Which of the 11 crystals that contain germanium reaches a band gap of 2.192 eV, within 0.200 eV? The candidates are calculated in turn with HSE06@PBE, using GPAW. The crystal structures had been relaxed with PBE before these calculations. Each candidate's mean atomic mass is available beforehand and is shown in the table.

| candidate | mean atomic mass (u) |
|---|---|
| Hf3Ge3N8 (R3) | 62 |
| Si2Ge3PbN8 (Pm) | 42 |
| ZrSi2GeO8 (I-4) | 29 |
| Ba6SiGeO10 (I-42m) | 60 |
| RbAgGeF6 (P3m1) | 42 |
| HfGeSn2As4 (Cm) | 99 |
| ZrGe3O8 (Amm2) | 36 |
| Mg6ZnGeSe8 (C2/m) | 57 |
| SiGe2Sn (I-42d) | 73 |
| Mg2GeO4 (P-3m1) | 26 |
| HfGe2SnO8 (I-4) | 48 |

The choice is guided by earlier results for crystals that contain germanium, which show that those with a higher mean atomic mass mostly have a smaller band gap. We begin with SiGe2Sn, which gives 0.683 eV. Since the value lies below the target, HfGe2SnO8 follows, with its lower mean atomic mass of 48 u. It yields 3.778 eV. The value is above the target, which points to a higher mean atomic mass. Accordingly, Hf3Ge3N8 (mean atomic mass 62 u) is calculated and gives 2.195 eV. This agrees with the target of 2.192 eV within the tolerance, which identifies the crystal sought after three runs.